Progress on finding the biaxial strain in the (010) plane that gives LuScTa2Se8 (Cm) the wanted minimum direct gap

For LuScTa2Se8 (Cm) we set out to find the biaxial strain in the (010) plane at which its minimum direct gap reaches 0.65 eV, within 0.02 eV, by calculation with PBE in CP2K 2026.2. The set of settings we were able to run comprises -3, -1.5, 0, +1.5 and +3 % and nothing else.

The search opened with a run at +1.5 %, which gave 0.84 eV. That was higher than wanted, but one run could not show which way to go, so we probed at +3 % as well and found 0.93 eV. Drawing a straight line through the two most recent results puts the target near -1.7 %. We therefore chose -1.5 %, which is as close as the settings allow, and found 0.65 eV. The target of 0.65 eV is therefore met at -1.5 %, where the value is 0.65 eV, and three runs were needed to get there.

The following table gathers the runs covered so far and keeps them in the order in which they were done.

| strain (%) | minimum direct gap (eV) |
|---|---|
| 1.5 | 0.84 |
| 3 | 0.93 |
| -1.5 | 0.65 |